For La2PN (R-3m), at which biaxial strain in the (0001) plane does the mean nearest-neighbour distance come to 2.6990 Å within 0.0020 Å? This is settled by PET-MAD-S 1.6 calculations in UPET. Only -4.5, -3, -1.5 and 0 % are on offer as run settings.

A first calculation at 0 % comes out at 2.7446 Å.
-1.5 % was chosen next because stretching a crystal usually moves its atoms apart and the last value was too high. It comes out at 2.7293 Å.
On a straight line through the last two results, the target would lie at about -4.5 %. The nearest setting to hand is -4.5 %. It gives 2.6978 Å.
That is near enough to 2.6990 Å. Search finished after three runs.